### Search over pressure for a target volume per atom of Ba2LaTaO6 (R-3)

Calculations with PET-OMAD-S in UPET 0.3.1 were used to find at which pressure the volume per atom of Ba2LaTaO6 (R-3) came to 14.7 Å³, within 0.2 Å³. The settings open to the runs were limited to 0, 4, 8 and 16 GPa.

A first run was made at 0 GPa, giving 16.1 Å³. At this point the result was too high. It is known that pressure lowers the volume per atom, so the search moved to 8 GPa. This gave 15.2 Å³. A straight line through the last two runs reached the target at about 12.4 GPa. The nearest available setting was 16 GPa, which gave 14.4 Å³. No setting met the target. The target of 14.7 Å³ lay between the results for the neighbouring settings 8 GPa and 16 GPa, but neither result was within the tolerance. The closest was 16 GPa, with 14.4 Å³. A straight line between the two results reaches the target at about 13.0 GPa.